At which share of As replaced by P does the volume per atom of AlAs (zinc blende) come to 21.35 Å³, give or take 0.10 Å³? We answer this with PET-MAD-S 1.6+D3(BJ) runs in UPET. The available settings are limited to 0, 25, 50, 75 and 100 %, and the answer must be sought among these.

We started at 75 % and got 20.79 Å³.

Below target. A second run at 100 % should show the direction. It gives 20.24 Å³.

Drawing a straight line through the last two points puts the target near 50 %. So next is 50 %: 21.38 Å³.

That matches 21.35 Å³ within the tolerance. Search finished.

For the record, every run described so far is listed below in the order it was done.

```
share replaced (%)  volume per atom (Å³)
75                                 20.79
100                                20.24
50                                 21.38
```